Finding the biaxial strain in the (0001) plane that gives ZrMoN2 (R-3m) the wanted volume per atom

The goal is a volume per atom of 10.85 Å³ for ZrMoN2 (R-3m), with a tolerance of 0.01 Å³, and the setting we vary is the biaxial strain in the (0001) plane. Each run is a PBEsol calculation in VASP 6.6.1. We can only run the calculation at a fixed set of settings, namely -1.5, -0.75, 0, +0.75 and +1.5 %.

Our first setting is 0 %, and it gives 10.77 Å³. The current value is too low. It is known that stretching a crystal usually gives it more volume. Following that, the next setting is +1.5 %, with a result of 10.91 Å³. A linear estimate from the last two points puts the target near +0.86 %. So we go to +0.75 %, the closest available setting, and get 10.85 Å³. This result is within the tolerance, which ends the search.